Which of 12 crystals that contain gallium has a volume per atom of 15.53 Å³, within 0.50 Å³? You calculate the volume per atom for one candidate at a time with PET-OMAD-S in UPET 0.3.1. The table gives the mean atomic mass, already known, for every candidate.

```json
[
  {"candidate": "AlGaO3 (C2/m)", "mean atomic mass (u)": 29},
  {"candidate": "AlGa2In2N5 (Imm2)", "mean atomic mass (u)": 47},
  {"candidate": "GaAgTe2 (F-43m)", "mean atomic mass (u)": 108},
  {"candidate": "Zn4GaHgOs2 (R-3m)", "mean atomic mass (u)": 114},
  {"candidate": "Ga2CuAgSe4 (I-42m)", "mean atomic mass (u)": 78},
  {"candidate": "Ga8As7P (Pm)", "mean atomic mass (u)": 70},
  {"candidate": "Ga3B2SbAs4 (R3m)", "mean atomic mass (u)": 65},
  {"candidate": "Al2GaAs2N5 (R3m)", "mean atomic mass (u)": 34},
  {"candidate": "Al3Ga3As2N4 (Cm)", "mean atomic mass (u)": 41},
  {"candidate": "Ga2In3As3P2 (R3m)", "mean atomic mass (u)": 77},
  {"candidate": "Ga4C (P-43m)", "mean atomic mass (u)": 58},
  {"candidate": "AlGaIn2As4 (R3m)", "mean atomic mass (u)": 78}
]
```

For crystals that contain gallium, previous calculations show that mean atomic mass and volume per atom mostly rise together. A higher mean atomic mass thus points to a larger volume per atom, and we choose accordingly.

You start with Ga3B2SbAs4, which gives 19.82 Å³.

The result lies above the target. You move to a lower mean atomic mass and pick AlGa2In2N5 (47 u), which yields 12.72 Å³.

A straight line through the last two results puts the target at a mean atomic mass of about 54 u. Of the candidates left, Ga4C comes nearest with 58 u, and it gives 15.46 Å³.

The value is close enough to 15.53 Å³, so this crystal is the answer.